I wanted to find the biaxial strain in the (001) plane at which BaYFeCuO5 (P4mm) has a mean nearest-neighbour distance of 2.0814 Å, give or take 0.0009 Å, and used PET-OMat-S in UPET 0.3.1 to get there. My runs are limited to -1.5, -1, -0.5 and 0 %, with nothing in between.

At −1.5 % the first calculation gives 2.0704 Å. At this point the value is too low. Since stretching a crystal usually moves its atoms apart, I moved to −1 %, which gave 2.0761 Å. A linear estimate from the last two runs gives roughly −0.54 %, so the next run was at −0.5 %, the closest I can do, with 2.0818 Å. Since this is within the tolerance, I ended the search here.

The table below lists all of these runs in the order I ran them.

```json
[
  {"strain (%)": -1.5, "mean nearest-neighbour distance (Å)": 2.0704},
  {"strain (%)": -1, "mean nearest-neighbour distance (Å)": 2.0761},
  {"strain (%)": -0.5, "mean nearest-neighbour distance (Å)": 2.0818}
]
```